I looked for the strain along [001] under uniaxial stress at which LiF (rock salt) has a minimum direct gap of 11.008 eV, within 0.005 eV. The runs used HSE06@PBE in GPAW 26.7.0. The structures were relaxed with PBE before these calculations. Keep in mind that the settings are limited to -1, -0.5, 0, +0.5 and +1 %.

I began with a run at 0 %. It came out at 11.043 eV.

The value was too high. With one point I didn't know the direction, so I tried −1 %. That gave 11.067 eV.

A straight line through the two latest results hits the target near +1.46 %. The nearest setting is +1 %, and there the result was 10.973 eV.

0 % and +1 % give results on either side of the target. So I went to +0.5 % in between, which gave 11.009 eV.

This lies within the tolerance of the target. The search took four runs.

This table sums up the runs above, in order.

```
strain (%)  minimum direct gap (eV)
0                            11.043
−1                           11.067
1                            10.973
0.5                          11.009
```